The task is to find the share of Al replaced by Sb that puts the lattice parameter a of AlRu (CsCl type) at 2.9830 Å, with a tolerance of 0.0030 Å. We calculate with r2SCAN, using the unnamed code. The available settings are 0, 6.25, 12.5 and 25 %. There are no runs at any other setting.

Starting point: 12.5 %, which gives 3.0096 Å.

Too high, and one run alone gives no direction. At 0 % the result is 2.9822 Å. Inside the tolerance. The search finishes after two runs.